Finding the strain along [11-20] under uniaxial stress at which VMoN2 (P-6m2) reaches a target Fermi velocity

This section determines which strain along [11-20] under uniaxial stress brings the Fermi velocity of VMoN2 (P-6m2) to 4.071 ×10⁵ m/s within 0.006 ×10⁵ m/s, using PBE in CP2K. Calculations are available only at 0, +0.5, +1 and +1.5 %.

The initial run is made at 0 % and gives 4.151 ×10⁵ m/s. A value that is too high at the extreme setting of the range leaves only one direction open. The search continued with +0.5 % and obtained 4.110 ×10⁵ m/s.

From a linear estimate through the last two points, the target lies at about +0.98 %. The next run therefore uses +1 % and gives 4.070 ×10⁵ m/s. This satisfies the tolerance around the target 4.071 ×10⁵ m/s, and the search concludes after three runs.

Every run mentioned above appears in the following table, ordered as the runs were carried out.

\begin{tabular}{lr}
\hline
strain (\%) & mean Fermi velocity (×10⁵ m/s) \\
\hline
0 & 4.151 \\
0.5 & 4.110 \\
1 & 4.070 \\
\hline
\end{tabular}